### The ionisation energy of Ca2PbF6 (P-3m1) as a function of thickness of a film with (10-10) faces

We ask at which thickness of a film with (10-10) faces the ionisation energy of Ca2PbF6 (P-3m1) reaches 9.12 eV, within 0.04 eV. PBE0@PBE calculations in GPAW answer this. The structures come from an earlier relaxation with PBE. Calculations are available only at 3.5, 7, 10.4 and 13.9 Å.

We start at 10.4 Å. This gives 8.34 eV. The value lies below the target. A second run, at 13.9 Å, gives 8.22 eV and shows the direction. The last step went the wrong way. The next run, at 7 Å, lies on the other side. It gives 8.50 eV. The last step went the right way but not far enough. The next run, at 3.5 Å, gives 9.12 eV. The result lies within the tolerance. The search ends after four runs.

The following table gives every run in sequence.

| thickness (Å) | ionisation energy (eV) |
|---|---|
| 10.4 | 8.34 |
| 13.9 | 8.22 |
| 7 | 8.50 |
| 3.5 | 9.12 |